# WMoSi4 (P2): volume per atom controlled by biaxial strain in the (100) plane

The aim was to find the biaxial strain in the (100) plane for which the volume per atom of WMoSi4 (P2) equals 13.589 Å³ within 0.020 Å³. All runs used PBEsol in VASP 6.6.1. Calculations are available only at the following settings: 0, +0.5, +1 and +1.5 %.

An initial calculation at 0 % yields 13.281 Å³. It is known that stretching a crystal usually gives it more volume. As the value so far was too low, the search moved to +0.5 %, where the result was 13.381 Å³. From a linear estimate based on the last two runs, the target should be reached near +1.54 %. The run at +1.5 %, the nearest available setting, gives 13.584 Å³. The tolerance is thus satisfied, and the search terminates after three runs.